Among 13 crystals that contain zinc, a crystal is sought whose band gap is 2.127 eV, within 0.200 eV. Each candidate is calculated in turn with r2SCAN, using GPAW 26.7.0. The crystal structures had been relaxed beforehand with a different method, PBE. For all candidates the mean atomic mass is known in advance, as listed here.

<table>
<tr><th>candidate</th><th>mean atomic mass (u)</th></tr>
<tr><td>MgZn2 (cubic Laves)</td><td>52</td></tr>
<tr><td>InGaZnO4 (R3m)</td><td>45</td></tr>
<tr><td>ZnGeN2 (Pna2_1)</td><td>42</td></tr>
<tr><td>Zn2SeS (R-3m)</td><td>60</td></tr>
<tr><td>Li2ZnSi2O6 (P2)</td><td>21</td></tr>
<tr><td>ZnSiBiP (R3m)</td><td>83</td></tr>
<tr><td>MgZnSi2N4 (Pc)</td><td>25</td></tr>
<tr><td>ZnPbSeS (P3m1)</td><td>96</td></tr>
<tr><td>Zn3AlGa2In3O12 (Cm)</td><td>43</td></tr>
<tr><td>Mg2ZnO3 (P-3m1)</td><td>27</td></tr>
<tr><td>MgZnRh4O8 (F-43m)</td><td>45</td></tr>
<tr><td>Zn3CdS4 (P3m1)</td><td>55</td></tr>
<tr><td>MgZnSiGeO6 (R3)</td><td>29</td></tr>
</table>

Earlier results for crystals that contain zinc show that those with a higher mean atomic mass mostly have a smaller band gap. This guides the choice of candidates.

For the first candidate, MgZn2, the band gap is found to be 0.000 eV. Since the result is too low, Li2ZnSi2O6 is chosen next for its lower mean atomic mass of 21 u. The result is 4.524 eV. Drawing a straight line through the two latest results gives a mean atomic mass of about 37 u. ZnGeN2, with 42 u, is closest among those left and yields 2.110 eV. With the target at 2.127 eV, this result is close enough, and the search concludes with this crystal.